## Screening crystals that contain bismuth for a given elastic constant C11

Which of these 10 crystals that contain bismuth comes to an elastic constant C11 of 216.54 GPa, within 8.00 GPa? Each is calculated in turn with MACE-MPA-0 using MACE.

For each candidate, the formation energy is already known from previous calculations:

```
candidate	formation energy (eV/atom)
Al4Bi2SbAs (P-4m2)	-0.08
AgSnBi (R-3m)	0.04
InTlBi2 (P4/mmm)	0.03
GaInBiP (P3m1)	-0.01
Ba4BiPO (I4mm)	-1.46
Nb2Cd3Bi4 (P-43m)	0.37
NiRuBi2 (P-3m1)	0.13
Al4BiAs3O12 (R3m)	-2.16
In3BiO6 (R3)	-1.61
TiRu2BiO6 (R3)	-1.54
```

Among crystals that contain bismuth, a higher formation energy has mostly gone with a lower elastic constant C11 in earlier results, and the search uses this.

For Al4BiAs3O12, calculated first, the result is 241.73 GPa.

Too high. The next candidate should have a higher formation energy, so we take In3BiO6 (−1.61 eV/atom). Its result is 224.85 GPa.

Based on a straight line through the last two values, the target lies at a formation energy of approximately −1.34 eV/atom. The closest candidate not yet calculated is Ba4BiPO, at −1.46 eV/atom, and its result is 56.36 GPa.

This is too low, so a crystal with a lower formation energy is next: TiRu2BiO6, with −1.54 eV/atom. It gives 220.41 GPa.

With a value this close to the target of 216.54 GPa, this crystal is the answer, found after four runs.